### Finding the share of O replaced by S that gives LiNbO2 (P6_3/mmc) a target volume per atom

At which share of O replaced by S does the volume per atom of LiNbO2 (P6_3/mmc) come to 12.917 Å³, within 0.300 Å³? To answer this, PBEsol calculations are run in VASP at several settings. Only the settings 0, 12.5, 50, 87.5 and 100 % can be computed.

The starting point is 100 %, and the result there is 15.390 Å³. The first run used the setting at one end of the available range, and its result was too high. Only settings on one side of it remain, so the next run uses 87.5 %, which gives 14.723 Å³. The last two results define a straight line that reaches the target at about 54 %. Since the closest setting available is 50 %, the next run uses it and gives 12.925 Å³. With this result inside the tolerance, the workflow stops, having used three runs in total.